## Selection of a crystal by bulk modulus from crystals of two elements

This search looked for a crystal among 11 crystals of two elements whose bulk modulus came to 100.77 GPa within 10.00 GPa, calculating each candidate in turn with LDA in VASP 6.6.1.

Values of the mean nearest-neighbour distance, taken from earlier calculations, were available for all candidates and are listed below.

| candidate | mean nearest-neighbour distance (Å) |
|---|---|
| VC (rock salt) | 2.0465 |
| Li3Cd (Fm-3m) | 2.7803 |
| SnC (zinc blende) | 2.1654 |
| SeS3 (Im-3m) | 2.6006 |
| LiCl (rock salt) | 2.4870 |
| MgS (zinc blende) | 2.4246 |
| PbSe (rock salt) | 3.0247 |
| RuGe (CsCl type) | 2.5835 |
| InP (wurtzite) | 2.5231 |
| IrO2 (Pa-3) | 1.9844 |
| Si3Sn (P-4m2) | 2.4203 |

In earlier results for crystals of two elements, those with a larger mean nearest-neighbour distance had mostly shown a lower bulk modulus. The candidates were selected on this basis.

VC was calculated first and gave 346.17 GPa. The value lay above the target. SeS3, with a larger mean nearest-neighbour distance of 2.6006 Å, was calculated next and gave 96.64 GPa. This was the crystal that had been looked for, and the search ended.